Which of 8 films with (11-20) faces has a maximum atomic spin moment of 1.92 μB, within 0.04 μB? To answer this, we calculate the maximum atomic spin moment with PBEsol in GPAW 26.7.0, one candidate at a time.

For each candidate, the mean nearest-neighbour distance is known from earlier calculations:

```
candidate,crystal structure,film,mean nearest-neighbour distance (Å)
VSe(11-20),NiAs type,3.6 Å,2.487
FeNi(11-20),WC type,8.6 Å,2.428
MnCdTe2(11-20),P-3m1,4.1 Å,2.825
CoAg(11-20),R-3m,4.0 Å,2.466
CrFeTeSe(11-20),P3m1,5.8 Å,2.387
CoNi(11-20),R-3m,6.1 Å,2.358
SrMn2As2(11-20),P-3m1,7.9 Å,2.499
CrCdTeS(11-20),P3m1,7.6 Å,2.493
```

Since earlier results for films with (11-20) faces show that a larger mean nearest-neighbour distance mostly goes with a larger maximum atomic spin moment, we can use the mean nearest-neighbour distance to guide the choice.

1. First we calculate SrMn2As2(11-20) and obtain 2.87 μB.
2. Too high. CoNi(11-20), with a smaller mean nearest-neighbour distance of 2.358 Å, comes next. It yields 1.89 μB.

This crystal therefore meets the target, and the search stops after two runs.